The goal was to find, among 9 films with (0001) faces, a crystal with an ionisation energy of 4.564 eV, give or take 0.100 eV. Candidates were calculated one by one with PBEsol in VASP 6.6.1. Before these calculations, the crystal structures had been relaxed with PBE.

Earlier calculations had already given the band gap of each candidate, as listed below.

| candidate | crystal structure | film | band gap (eV) |
|---|---|---|---|
| SnO2(0001) | P3_221 | 10.6 Å | 1.7 |
| Al2O3(0001) | R-3c | 6.6 Å | 4.9 |
| ScAl2N3(0001) | P-3m1 | 12.7 Å | 2.7 |
| LiTaO3(0001) | R-3 | 19.3 Å | 4.4 |
| Ge5S4O6(0001) | – | 10 Å, S at the surface | 1.1 |
| TlMo3Te3(0001) | P6_3/m | 9.2 Å | 0.2 |
| LaCl3(0001) | P6_3/m | 8.8 Å | 3.7 |
| Rh2O3(0001) | R-3c | 9.3 Å | 0.4 |
| Sc2O3(0001) | R-3c | 7.2 Å | 4.7 |

Among films with (0001) faces, a larger band gap had mostly gone together with a higher ionisation energy in earlier results. The search made use of this.

The first candidate was Rh2O3(0001), with an ionisation energy of 5.026 eV. With the result too high, the next pick was TlMo3Te3(0001), whose band gap was smaller at 0.2 eV. It gave 4.521 eV. That was close enough to 4.564 eV, so this crystal was the one the search had been looking for. It took two runs.